For HfPt2SnSe8 (P2/m), the biaxial strain in the (001) plane giving a volume per atom of 23.462 Å³, with a tolerance of 0.030 Å³, was searched for. The calculations were carried out at the rev-vdW-DF2 level using VASP 6.6.1. No runs can be carried out except at -1.5, -0.75, 0, +0.75 and +1.5 %.

The starting point was 0 %, for which 23.515 Å³ was found.

A value that is too high has been obtained up to this point. Since stretching a crystal usually gives it more volume, the setting -0.75 % is selected next, and the result is 23.381 Å³. The target of 23.462 Å³ is bracketed by the results for -0.75 % and 0 %, two neighbouring settings, yet it is not met within the tolerance by either. Of the two, 0 % comes closest, with 23.515 Å³. If a straight line is drawn between the results, the target is reached at about -0.30 %.